The task is to find the strain along [11-20] under uniaxial stress at which ZnS (P6_3mc) has a transverse strain of -0.441 %, to within 0.080 %. The calculations use PET-OMat-S in UPET 0.3.1. The calculations can be set up for the following settings and no others: -3, -1.5, +1.5 and +3 %.

The search begins at +3 %, with a result of -0.857 %.

So far the result is too low. We know that a crystal that is stretched in one direction usually shrinks across it. This points to +1.5 % as the next setting, which gives -0.418 %. This meets the target of -0.441 % within the tolerance, and the search stops.